### Tuning the strain normal to the plane of Hf2VN3 (P-3m1) by biaxial strain in the (11-20) plane

Using PBEsol in VASP, we looked for the biaxial strain in the (11-20) plane at which the strain normal to the plane of Hf2VN3 (P-3m1) comes to 1.39 %, allowing a deviation of 0.20 %. The available runs are restricted to -2.4, -1.2, +1.2 and +2.4 %, and intermediate settings were not computed.

The first run, at +2.4 %, gives -2.01 %. It is known that a crystal that is stretched in a plane usually gets thinner across it. As the value so far is too low, the search turned to -1.2 %, where the result was 1.28 %. The result falls within the tolerance, so no further runs are needed. In total the search took two runs.